Target effective electron mass among crystals that contain hafnium

One candidate at a time, vdW-DF-cx calculations in SIESTA 5.4.2 give the effective electron mass of 9 crystals that contain hafnium, until one reaches 0.22 mₑ within 0.02 mₑ. The calculations use structures relaxed with PBE.

The table lists the band gap of the candidates, taken from earlier calculations.

```
candidate   structure  band gap (eV)
HfTiCd2O6        I4/m           1.41
HfSn3O8          Pmm2           1.28
SrHfSnPbO6       Pmmm           3.07
Sr2CaHf2O7       I4mm           3.52
MgHfO3            R3m           1.94
ZrHfPb2O6        Pmm2           2.62
Zr3HfO8         P-4m2           4.04
HfTiPb2O6      P4/mmm           1.69
ZrHfTiO6         P3m1           1.88
```

Among crystals that contain hafnium, a larger band gap has mostly gone with a larger effective electron mass in earlier results. The search uses this as a guide.

1. First, ZrHfPb2O6 is calculated: 0.34 mₑ.
2. The value is above the target. A candidate with a smaller band gap, MgHfO3 at 1.94 eV, gives 0.39 mₑ.
3. The rule of thumb fails for MgHfO3, whose result moved away from the target. So the band gap alone does not determine the outcome. The search continues. To lower the result, HfTiPb2O6 is chosen for its smaller band gap of 1.69 eV. It gives 0.76 mₑ.
4. With HfTiPb2O6, the result moved away from the target despite its band gap. The band gap is thus only a partial guide, and the search proceeds. To lower the result, HfSn3O8 is chosen for its smaller band gap of 1.28 eV. It gives 0.21 mₑ.

The result meets the target of 0.22 mₑ within tolerance, and the search ends with this crystal after four runs.